Matching a chosen formation energy within crystals of space group P2_1/c

Aim: find among 15 crystals of space group P2_1/c one whose formation energy is −1.90 eV/atom, within 0.10 eV/atom. Candidates are run one by one with MACE-MPA-0 in MACE. For each candidate, the volume per atom from previous calculations is listed below.

```
candidate,volume per atom (Å³)
TcO2,10.822
HfSe2,22.957
Ag3O4,13.714
LiLa2TaO6,13.313
Sr2TaBiO6,15.249
SnPSe3,27.791
BaPO3,18.257
SnPTe3,32.734
Na2ZnO2,13.746
CaLa2TiO6,13.814
HfS2,19.971
TiTe2O6,16.846
SnPS3,24.678
VInSe4,22.392
TaNO,10.864
```

Previous results suggest that, for crystals of space group P2_1/c, the formation energy is mostly higher where the volume per atom is larger. Candidates are picked with this in mind.

We begin with SnPS3. Its formation energy is calculated as −0.36 eV/atom.

That is too high, so a crystal with a smaller volume per atom is next: TiTe2O6, whose volume per atom is 16.846 Å³. It gives −1.86 eV/atom.

This is the crystal we were looking for, so the search stops here.